Selection among crystals that contain carbon by volume per atom

This section searches 10 crystals that contain carbon for a volume per atom of 12.8 Å³ within 0.7 Å³, calculating one candidate after another with PBE in VASP 6.6.1.

The mean atomic mass of each candidate is already known and is listed below.

```
candidate          mean atomic mass (u)
Li2B2C (I4/mmm)                     9.5
Na3GaC (P6_3/mmc)                  30.1
Na4TeC (P4/mmm)                    38.6
ZrC7 (P-43m)                       21.9
Be4CN (Cmmm)                       10.3
HfNb2CN2 (Cmmm)                    67.4
Zr3MoC (Pm-3m)                     76.3
Ru3TeC (Pm-3m)                     88.6
Si2C3 (P6_3/mmc)                   18.4
Sn2C (I4/mcm)                      83.1
```

The choice is guided by earlier results for crystals that contain carbon, in which a higher mean atomic mass was mostly accompanied by a larger volume per atom.

Calculation begins with Sn2C, which gives 19.7 Å³.

Since the value lies above the target, HfNb2CN2 is chosen for its lower mean atomic mass of 67.4 u. It yields 12.7 Å³.

This crystal is the one sought, and the search ends after two runs.